**How the biaxial strain in the (001) plane controls the minimum direct gap of K2AuAs (Cmcm)**

The task is to find the biaxial strain in the (001) plane at which K2AuAs (Cmcm) has a minimum direct gap of 0.98 eV, to within 0.01 eV, using calculations with PBE in GPAW. Before these calculations, all structures were relaxed with a different method, PBEsol. Keep in mind that runs are available only at -2, -1, 0, +1 and +2 %, so the answer has to be one of these values.

The first calculation, at 0 %, yields 1.00 eV.
That is above the target, but one point is not enough to know in which direction to move. A second run at -2 % gives 0.95 eV.
A linear estimate from the last two runs puts the target at roughly -0.8 %. The nearest setting available is -1 %, which gives 0.98 eV.
This result is within the tolerance, which completes the search.